### Finding the biaxial strain in the (100) plane that gives MgZnO2 (P-4m2) a specified band gap

This problem asks for the biaxial strain in the (100) plane that brings the band gap of MgZnO2 (P-4m2) to 3.665 eV, within 0.008 eV. Each run is an HSE06@PBE calculation in GPAW. Prior to the calculations, each crystal structure had been relaxed with PBEsol. The settings for which runs can be made are limited to -1.6, -0.8, 0, +0.8 and +1.6 %. Values between or beyond these cannot be calculated.

The first run, at +1.6 %, gives 3.591 eV.

The first run, at the extreme setting, gave a value that was too low, which leaves only one direction open. The run at +0.8 % comes next and yields 3.669 eV.

The result agrees with the target of 3.665 eV within the tolerance, so the search is complete after two runs.

If interpolated between the runs, the setting for exactly 3.665 eV is about +0.841 %.